We look for the pressure at which MnNiRhSn (F-43m) has a mean nearest-neighbour distance of 2.634 Å. A difference of 0.004 Å is allowed. The runs use SevenNet-0 in SevenNet 0.13.0. We can only run the calculation at 0, 5, 10, 15 and 20 GPa. No other settings are available.

We begin with 0 GPa and obtain 2.681 Å.

The last run gives a value that is too high. The next setting follows from the fact that pressure usually brings the atoms closer together. It is 5 GPa, and it gives 2.655 Å.

A linear estimate puts the target at about 9.0 GPa. We choose the nearest setting, 10 GPa. The run gives 2.634 Å.

This meets the target. The search is over after three runs.